# The strain normal to the plane of Mg3TeC (Pm-3m) as we varied the biaxial strain in the (001) plane

What we set out to find was the biaxial strain in the (001) plane that brought the strain normal to the plane of Mg3TeC (Pm-3m) to 1.1 % within 0.1 %, using PBEsol calculations in VASP. Only the settings -1.6, -0.8, +0.8 and +1.6 % are admissible for the calculations.

At +1.6 %, the starting point, the calculation gave -1.0 %. At this point the value was too low. We knew that a crystal that is stretched in a plane usually gets thinner across it, so we moved to +0.8 %, which gave -0.5 %. From the last two runs, a linear estimate gave about -1.76 %. We could not run exactly there, so we took -1.6 % and got 1.1 %. That fell inside the tolerance, and we were done after three runs.